Among 16 films with (001) faces, we searched for one with a surface energy of 0.62 J/m² to within 0.10 J/m². Each candidate was calculated in turn with LDA as implemented in CP2K. Previous calculations give the mean nearest-neighbour distance of all candidates. They are summarised in the table that follows.

```
candidate	crystal structure	film	mean nearest-neighbour distance (Å)
MnSe(001)	rock salt	7.7 Å	2.577
SnPb2S3(001)	Immm	12.4 Å	2.690
GeSb(001)	rock salt	11.4 Å	2.719
NiSi(001)	P2_13	4.5 Å	2.244
Ni2Cu3(001)	C2/m	7.9 Å	2.380
CoGe(001)	P2_13	7.0 Å	2.300
PbS(001)	rock salt	17.5 Å	2.732
TiCu(001)	P4/nmm	5.8 Å	2.529
TiCu2(001)	Cmcm	8.7 Å	2.516
InN(001)	rock salt	18.6 Å	2.303
AlMoB(001)	Cmcm	7.7 Å	2.123
CaMoO4(001)	I4_1/a	11.3 Å	1.872
KCl(001)	rock salt	15.6 Å	3.038
Al4Ni3(001)	C2/m	13.6 Å	2.354
CdO(001)	rock salt	11.8 Å	2.329
Cu(001)	fcc	3.6 Å	2.442
```

The search is guided by a trend seen in earlier results for films with (001) faces. In these, a larger mean nearest-neighbour distance is mostly accompanied by a lower surface energy. The first candidate was GeSb(001), with a surface energy of 0.45 J/m². The last result fell short of the target. We therefore moved to a smaller mean nearest-neighbour distance and calculated MnSe(001) (2.577 Å), obtaining 0.56 J/m². It is therefore the crystal that was looked for. The search required two runs.